### Which of the crystals of space group Amm2 has the minimum direct gap I need

The question is which of 12 crystals of space group Amm2 has a minimum direct gap of 0.735 eV, within 0.100 eV. I calculated candidates one at a time using PBE in CP2K 2026.2.

The volume per atom of each candidate is already known from earlier calculations, and I list it in the table below.

| candidate | volume per atom (Å³) |
|---|---|
| CaTiSeO2 | 16.787 |
| KYHf2Se6 | 28.717 |
| Ca2ZrTiO6 | 13.553 |
| Ba2SrTi3O9 | 13.238 |
| SrZr3Pb2O9 | 14.985 |
| Ba2CaHf3O9 | 14.414 |
| Sr2ZrTiO6 | 13.778 |
| Al3InSb4 | 31.794 |
| Ba2ZrTiO6 | 14.623 |
| WMoTeO9 | 14.313 |
| LaNbPb2O6 | 18.870 |
| Sr2ZrPbO6 | 15.496 |

Among crystals of space group Amm2, a larger volume per atom has mostly gone with a smaller minimum direct gap in earlier results, so I let that guide which candidate to try.

The search starts at LaNbPb2O6, whose minimum direct gap is 2.872 eV.

Above the target, so I went to a larger volume per atom. KYHf2Se6 (28.717 Å³) gives 1.010 eV.

By a straight line through the two latest results, the target lies near a volume per atom of 30.171 Å³. So next is Al3InSb4, at 31.794 Å³: 0.680 eV.

This crystal is the match, and the search is finished after three runs.